# Finding the strain along [11-20] under uniaxial stress that gives HfNb2V3N6 (P3m1) a target volume per atom

I wanted to find the strain along [11-20] under uniaxial stress at which the volume per atom of HfNb2V3N6 (P3m1) reaches 9.94 Å³, within 0.01 Å³, using PBE calculations in Quantum ESPRESSO. The available settings are limited to -1, 0, +1 and +2 %, and I have no runs at any other value.

Starting point: 0 %, result 9.87 Å³. The value so far is too low. Since stretching a crystal usually gives it more volume, I moved to +1 %, which gave 9.92 Å³. The last step went the right way but not far enough, so I ran +2 % next. It gave 9.97 Å³. This search stops without a setting that meets the tolerance. The target of 9.94 Å³ falls between the results of the adjacent settings +1 % and +2 %, and neither is close enough. The best available is +1 %, which gave 9.92 Å³. A linear estimate between them places the target at about +1.4 %.